The mean nearest-neighbour distance of CuAgAu2Sn2 (Immm) is to be brought to 2.7756 Å, within 0.0009 Å, by choosing the strain along [001] under uniaxial stress. Calculations use PBE in GPAW. Only the settings -1.5, -0.75, 0, +0.75 and +1.5 % are available for calculation.

At 0 %, the first run yields 2.7801 Å. The search has so far given a value that is too high. We used the fact that stretching a crystal usually moves its atoms apart to choose the next setting. That setting is -0.75 %. The result is 2.7755 Å. The deviation from 2.7756 Å is within the tolerance. In total, the search took two runs. Interpolation between the runs puts exactly 2.7756 Å at about -0.734 %.